### Search over share of Sb replaced by As for a wanted maximum zone-centre vibration frequency in AlGa2In2Sb5 (Cm)

Search over share of Sb replaced by As for AlGa2In2Sb5 (Cm), target maximum zone-centre vibration frequency 285.4 cm⁻¹ within 2.0 cm⁻¹, using MACE-MPA-0 in MACE. The settings are limited to 0, 40, 60, 80 and 100 %.

Run 1, at 80 %, gives 326.1 cm⁻¹. Above target, direction unknown. Second run at 40 %: 316.6 cm⁻¹. Right direction, not far enough. Next 0 %: 284.0 cm⁻¹. That meets the target of 285.4 cm⁻¹ within tolerance after three runs. Search complete. An interpolation between runs puts exactly 285.4 cm⁻¹ at about 1.7 %.